At which biaxial strain in the (0001) plane does the strain normal to the plane of AlGaSbAs (R3m) reach 0.47 %, within 0.09 %? I answer this with PBE calculations in CP2K 2026.2. I could only run the calculations at -2, -1, +1 and +2 %.

The first run, at -2 %, gives 0.92 %.

So far the result is too high, and a crystal that is stretched in a plane usually gets thinner across it. I therefore tried +1 % next and got -0.43 %.

A linear estimate gives about -1.0 %. The nearest setting to that is -1 %, where the result is 0.44 %.

It meets the target of 0.47 % within the tolerance, so I made no further runs.